**Tuning the density of Sc5InN6 (C2/m) by biaxial strain in the (100) plane**

Target: a density of 5.121 g/cm³ for Sc5InN6 (C2/m), within 0.008 g/cm³. Setting: biaxial strain in the (100) plane. Method: PBEsol in Quantum ESPRESSO. Calculations are available only at -1, -0.5, 0, +0.5 and +1 %.

We start at 0 %. This gives 5.156 g/cm³. Because stretching a crystal usually lowers its density, a result that is too high points to +0.5 %. That setting gives 5.118 g/cm³. The target is reached within the tolerance. In total, two runs were made. Interpolated, the setting for exactly 5.121 g/cm³ is about +0.461 %.